This entry determines the pressure at which NaInTe2 (I4/mcm) attains a volume per atom of 30.1 Å³, within a tolerance of 0.2 Å³. The calculations use r2SCAN and were run in the unnamed code. The available settings are restricted to 0, 0.5, 1 and 2 GPa, and no intermediate values can be computed.

The search begins at 0 GPa, where the value obtained is 31.8 Å³. At this stage the result is too high. It is known that pressure lowers the volume per atom, and the search therefore moves to 1 GPa, where the value is 30.5 Å³. The direction was right, the distance too small. A run at 2 GPa, beyond the last setting, gives 29.5 Å³. Between the adjacent settings 1 GPa and 2 GPa the result passes the target of 30.1 Å³, yet neither falls within the tolerance. Interpolating linearly gives about 1.40 GPa as the point where the target would be reached. Of the two, 1 GPa comes closest, at 30.5 Å³.